Here the question is which of 11 films that contain phosphorus gives an electron affinity of 4.3 eV. A deviation of 0.1 eV is allowed. The electron affinity is calculated candidate by candidate, using HSE06 in VASP. Before these calculations, the structures were relaxed. The method for that step was r2SCAN.

Earlier calculations give the band gap of each candidate. The table lists them.

| candidate | crystal structure | film | band gap (eV) |
|---|---|---|---|
| B5Sb2AsP2(11-20) | R3m | 6.9 Å | 1.0 |
| AlGa3PN3(010) | Cm | 8.3 Å | 2.3 |
| SrCaPCl(110) | P4/mmm | 12.1 Å | 1.5 |
| GaInP2(11-20) | P3m1 | 10.0 Å | 2.1 |
| Al3GaIn2As3P3(010) | Cm | 6.1 Å | 1.2 |
| Al5SbAs2P2(010) | Imm2 | 4.0 Å | 2.1 |
| In3P2N(11-20) | P3m1 | 7.9 Å | 1.5 |
| AlP(11-20) | NiAs type | 7.2 Å | 0.3 |
| AlGa3InP5(11-20) | R3m | 3.9 Å | 2.7 |
| CuPN2(110) | I-42d | 9.3 Å | 3.0 |
| In3SbAsP(010) | Imm2 | 6.6 Å | 0.8 |

Among films that contain phosphorus, a larger band gap mostly goes with a smaller electron affinity. Earlier results show this. We use it to pick the next candidate.

1. Start with GaInP2(11-20). The calculation gives 3.6 eV.
2. This lies below the target. A smaller band gap should help. SrCaPCl(110) is taken next, with a band gap of 1.5 eV. The result is 2.3 eV.
3. This step went the wrong way. SrCaPCl(110) was chosen for its band gap, but the result moved away. The band gap alone does not decide. The search continues. To bring the value up, the next candidate has a smaller band gap: AlP(11-20) (0.3 eV). The result is 5.9 eV.
4. Use a straight line through the two latest results. It suggests a band gap of about 0.8 eV. The nearest candidate left is In3SbAsP(010), at 0.8 eV. It gives 4.3 eV.

This is the crystal we were looking for.